I want the pressure that brings the density of CoPtO2 (R-3m) to 11.666 g/cm³, within 0.040 g/cm³, and I find it through r2SCAN calculations in GPAW. The available settings are 0, 5, 10 and 15 GPa. I cannot run the calculation at any other value.

My first run is at 0 GPa and gives 11.536 g/cm³. The value so far is too low. Since pressure raises the density, I moved to 5 GPa, which gave 11.757 g/cm³. Neither 0 GPa nor 5 GPa is close enough, although the target of 11.666 g/cm³ lies between their results and no setting sits between them. The better of the two is 5 GPa at 11.757 g/cm³. Drawing a straight line between the two results, I estimate about 2.9 GPa.